**Choice of strain along [001] under uniaxial stress for a target minimum direct gap in TiO2 (P4_2/mnm)**

We look for the strain along [001] under uniaxial stress at which TiO2 (P4_2/mnm) has a minimum direct gap of 3.214 eV, within 0.004 eV. The runs use G0W0@LDA in ABINIT. The structures used here are those relaxed with PBEsol. The set of settings for which results can be obtained is limited to 0, +1, +2 and +3 %.

The first run, at 0 %, gives 3.268 eV.

The first run, made at the end of the available range, gave too high a value. This leaves the settings on one side only. Of these, +1 % is next, and it yields 3.239 eV.

Fitting a straight line to the last two runs gives roughly +1.9 %. The closest setting is +2 %, where the value is 3.211 eV.

The result lies within the tolerance, and the search stops here, after three runs.